**Picking one of the crystals that contain oxygen by its minimum direct gap**

Here the question is which crystal among 14 crystals that contain oxygen reaches a minimum direct gap of 1.576 eV, within 0.100 eV. We calculate the minimum direct gap candidate by candidate with LDA in CP2K 2026.2. All calculations start from structures that were relaxed with PBEsol in a previous step.

For each candidate we already know the mean atomic mass, as listed below.

| candidate | structure | mean atomic mass (u) |
|---|---|---|
| KScTi2O6 | Amm2 | 27.6 |
| Sc3AlO6 | R32 | 25.8 |
| MgZn2O3 | P-3m1 | 33.8 |
| TiO2 | P4_2/mnm | 26.6 |
| GaInO3 | R32 | 46.5 |
| Ga3InO6 | Cm | 42.0 |
| ScGaO3 | Cm | 32.5 |
| La2YAlO6 | P4/mmm | 49.0 |
| Mg4ZnO5 | C2/m | 24.3 |
| MgZn2CdO4 | Amm2 | 41.4 |
| PbSbAsO6 | P312 | 55.5 |
| ScGa3O6 | Cm | 35.0 |
| AlInO3 | P6_3/mmc | 38.0 |
| CoAgO2 | R-3m | 49.7 |

The choice of candidates is guided by earlier results for crystals that contain oxygen, in which a higher mean atomic mass mostly comes with a smaller minimum direct gap.

Our first choice is ScGaO3. Its minimum direct gap is 2.801 eV.

Too high. A crystal with a higher mean atomic mass should bring us closer, so we try Ga3InO6 with 42.0 u, which gives 1.768 eV.

Because the value is above the target, we look for a higher mean atomic mass and take GaInO3 (46.5 u). Its result is 1.708 eV.

The result lies above the target. Following the rule of thumb, we pick a crystal whose mean atomic mass is higher, namely La2YAlO6 (49.0 u), and obtain 1.585 eV.

This crystal is therefore the one we were looking for, and the search ends here.